Matching a required density within crystals that contain oxygen

The search covers 10 crystals that contain oxygen, and ends when a candidate with a density of 6.92 g/cm³, within 0.20 g/cm³, is found. Each MACE-MPA-0+D3(BJ) calculation is done in MACE.

Each candidate's mean atomic mass is available beforehand and is given in the table.

```
candidate            mean atomic mass (u)
YSc2AlO6 (P-6m2)                     30.2
LuScSi2O7 (C2)                       35.3
LiBiO2 (P4mm)                        62.0
LiAlO2 (I4_1/amd)                    16.5
KYZr2O6 (Amm2)                       40.6
Ba3Hf2SnO9 (P4/mmm)                  68.8
Ba2MoSnP4O16 (C2/m)                  36.2
ZrHfO4 (P-4m2)                       55.6
BaO2 (I4/mmm)                        56.4
ScBiTeO2 (I4mm)                      82.7
```

For crystals that contain oxygen, previous results suggest that the density is mostly higher when the mean atomic mass is higher, and the candidates are chosen with this in mind.

1. The search starts with BaO2, which gives 5.49 g/cm³.
2. Too low, so Ba3Hf2SnO9 is chosen next for its higher mean atomic mass of 68.8 u. Its result is 7.85 g/cm³.
3. On a linear estimate, the target corresponds to a mean atomic mass near 63.9 u. Among the remaining crystals LiBiO2 is closest, at 62.0 u, and its result is 7.16 g/cm³.

The search ended without a match. Going by the results so far and the rule that guided the search, the wanted crystal should have a mean atomic mass between 56.4 u and 62.0 u, but none of the untried candidates falls within that range. The closest result was that of LiBiO2, at 7.16 g/cm³.